The aim is to find the shear strain between [100] and [001] that brings the band gap of Al3Ga3AsP5 (P1) to 1.605 eV within 0.020 eV, using RPBE calculations performed in GPAW. The calculations used structures previously relaxed with PBE. The available runs are restricted to the settings 0, +1.5, +3 and +4.5 %.

The first run, at +3 %, gives 1.438 eV. The value is too low, but one run alone does not indicate the direction of change, so a second run follows at 0 %, giving 1.635 eV. The results at 0 % and +3 % enclose the target. A run at the intermediate setting +1.5 % gives 1.550 eV. No setting meets the tolerance. The target of 1.605 eV lies between the results for the neighbouring settings 0 % and +1.5 %, but neither is close enough. The nearer of the two is 0 %, with 1.635 eV. Linear interpolation between the two results reaches the target at about +0.5 %.

The runs described above are listed below in the order in which they were performed.

<table>
<tr><th>strain (%)</th><th>band gap (eV)</th></tr>
<tr><td>3</td><td>1.438</td></tr>
<tr><td>0</td><td>1.635</td></tr>
<tr><td>1.5</td><td>1.550</td></tr>
</table>